Finding the strain along [1-100] under uniaxial stress that gives Sb3AsSe3 (R3m) the band gap we want

This example shows how to search for the strain along [1-100] under uniaxial stress that brings the band gap of Sb3AsSe3 (R3m) to 0.83 eV, within 0.01 eV. Each run is a PBE+D3(BJ) calculation in VASP 6.6.1. We are limited to a fixed set of settings here, namely -2.4, -1.2, 0, +1.2 and +2.4 %, so no other values can be chosen.

Our first calculation is at 0 %. The result is 0.76 eV.

We are below the target, and we cannot tell from one result which way to go. A run at −1.2 % gives 0.71 eV.

The last two runs define a straight line, which crosses the target near +1.7 %. The closest setting on offer is +1.2 %. It gives 0.79 eV.

A straight line through the last two runs reaches the target at about +2.4 %. The nearest setting available is +2.4 %, which gives 0.83 eV.

That is close enough to the target of 0.83 eV, and we can stop.

Here, in order, is the full list of runs that we have just worked through.

```
strain (%)  band gap (eV)
0                    0.76
−1.2                 0.71
1.2                  0.79
2.4                  0.83
```